A value of the strain along [001] under uniaxial stress is looked for at which the density of Cs2YAgCl6 (Fm-3m) lies within 0.01 g/cm³ of 3.58 g/cm³. The calculations are done in UPET with PET-MAD-S 1.6. Runs are restricted to a fixed set of settings, namely 0, +1.5, +3 and +4.5 %.

First, the calculation is run at +1.5 %, giving 3.60 g/cm³. So far the result is too high. It is known that stretching a crystal usually lowers its density. Accordingly, +4.5 % is tried next, and 3.54 g/cm³ is obtained. By a linear estimate through the last two points, about +2.5 % would be needed. The run is therefore made at +3 %, the nearest available setting, and gives 3.58 g/cm³. The result is close enough to the target, 3.58 g/cm³, and no further runs are needed. In total, three runs were made.